At what pressure does the lattice parameter a of NbSnS2 (P6_3/mmc) reach 3.34 Å, within 0.01 Å? We answer this with calculations using r2SCAN in GPAW. Only the following settings are available for runs: 0, 1.5, 3, 4.5 and 6 GPa.

We begin at 4.5 GPa and obtain 3.28 Å. At this stage the value is too low. Physics helps with the next step: pressure usually shortens the lattice parameters. We therefore choose 1.5 GPa, which gives 3.32 Å. A straight line through the last two runs reaches the target at about 0.0 GPa. The nearest available setting is 0 GPa, which gives 3.34 Å. The value falls within the tolerance, so no further runs are needed. In all, the search took three runs.